### Identifying a crystal with a specified band gap among crystals that contain sulfur

The task is to identify, among 15 crystals that contain sulfur, one with a band gap of 1.28 eV within 0.20 eV. Calculations with TASK in GPAW are carried out for one candidate at a time. Structural relaxation had been carried out in advance with r2SCAN, and the resulting geometries were used as given. The table below gives the known mean atomic mass for every candidate.

| candidate | mean atomic mass (u) |
|---|---|
| ZnS (P6_3mc) | 49 |
| Cu4Hg2GeSnS8 (Amm2) | 69 |
| Sr2SeS (P4/mmm) | 72 |
| Mg7Zn2CdSe4S6 (P1) | 46 |
| Mg2SeS (P-4m2) | 40 |
| TlS (I4/mcm) | 118 |
| GaAgHg2SeS3 (Cm) | 94 |
| Mg4ZnSe2S3 (Imm2) | 42 |
| ZnCd4Se2S3 (Imm2) | 77 |
| AgGaS2 (R-3m) | 60 |
| ZnCdSeS (Pmm2) | 72 |
| Zn5PbTe5S (P3m1) | 100 |
| Tl3AsSe2S (Cm) | 125 |
| Hg6Te3Se2S (P3m1) | 148 |
| GaAgHg2S4 (I-42m) | 88 |

Earlier results for crystals that contain sulfur show that those with a higher mean atomic mass mostly have a smaller band gap, and this guides the choice of candidates.

The search started from ZnS, for which the calculated band gap is 3.84 eV. Because the result is too high, a candidate with a higher mean atomic mass followed, namely Zn5PbTe5S with 100 u. The calculated value is 0.97 eV. A straight line through the last two results places the target at a mean atomic mass of about 94 u. Of the remaining candidates, GaAgHg2SeS3 comes nearest, at 94 u, and it gave 1.05 eV. The last result is too low, so a crystal with a lower mean atomic mass was taken next: GaAgHg2S4, with a mean atomic mass of 88 u. It gave 1.18 eV. This crystal meets the requirement, and the search is accordingly closed.